The aim is a crystal with a minimum direct gap of 2.093 eV, within 0.300 eV, chosen from 13 crystals that contain sodium. Candidates are calculated one by one with HSE06@PBE in GPAW. The geometries used here come from an earlier relaxation with PBE, which is a different method.

Each candidate comes with a known mean atomic mass, given in this table.

| candidate | structure | mean atomic mass (u) |
|---|---|---|
| RbNaGeF6 | P3m1 | 32.8 |
| NaYF4 | R-3m | 31.3 |
| Na2ZrWCl6 | P-3m1 | 53.4 |
| NaTeH6O6F | R3 | 18.1 |
| NaAu3O2 | P-3m1 | 107.6 |
| NaLiNb2O6 | Cmmm | 31.2 |
| K2NaCl3 | I4/mmm | 34.6 |
| Na2WS4 | spinel | 51.2 |
| NaGe2BiP4 | I-4 | 62.6 |
| Na3ICl2 | P-3m1 | 44.5 |
| Na2O | antifluorite | 20.7 |
| Na2LiGa3Se3S3 | P31m | 49.6 |
| NaLaSn2O6 | C2/m | 49.5 |

Within crystals that contain sodium, earlier results point to a trend: the mean atomic mass and the minimum direct gap mostly move in opposite directions. I choose the next candidate with this in mind.

The first candidate is Na2O. It gives 3.366 eV. Since the value lies above the target, I choose a crystal with a higher mean atomic mass. This is RbNaGeF6 (32.8 u), which gives 7.971 eV. With RbNaGeF6 the value went the wrong way, contrary to the rule of thumb. Clearly the mean atomic mass does not decide everything, and the search continues. Since the value lies above the target, I choose a crystal with a higher mean atomic mass. This is NaAu3O2 (107.6 u), which gives 2.336 eV. That is within the tolerance, so this is the crystal I was looking for.